Using PBEsol in Quantum ESPRESSO 7.5, we search for the strain along [0001] under uniaxial stress at which the elastic constant C13 of AlBSbP (P3m1) equals 30.31 GPa to within 0.40 GPa. The only settings at which we can run the calculation are 0, +0.8, +1.6 and +2.4 %.

At 0 %, the first calculation gives a value of 33.20 GPa. The first run was made at one end of the range of settings, and its value came out too high. Only settings on one side of it are left to try, so we turn next to +0.8 %, which gives 30.17 GPa. That falls within the tolerance, so no further runs are needed, and the search is complete after two runs.